Using r2SCAN+D4 in VASP, we calculate the band gap of 11 crystals of space group P-6m2 one by one until a value of 1.62 eV, within 0.09 eV, is found. The table below lists the volume per atom of the candidates, as obtained in earlier calculations.

```
candidate  volume per atom (Å³)
Al2SeS                   23.396
Al2AgAuO4                10.961
NaCdCO3F                 13.012
InTe                     36.296
In2SeS                   28.287
RbCdCO3F                 14.537
Ga2SeS                   23.114
KCdCO3F                  13.882
AlB3N4                   10.708
Al2CuAgO4                10.351
InSe                     29.815
```

Among crystals of space group P-6m2, a larger volume per atom has mostly gone together with a smaller band gap in earlier results, and the choice of candidates is guided by this.

1. We start with KCdCO3F, which gives 2.67 eV.
2. The value exceeds the target, so we turn to a larger volume per atom and calculate Al2SeS (23.396 Å³), which yields 1.68 eV.

The search thus ends with this crystal, which meets the target within the tolerance.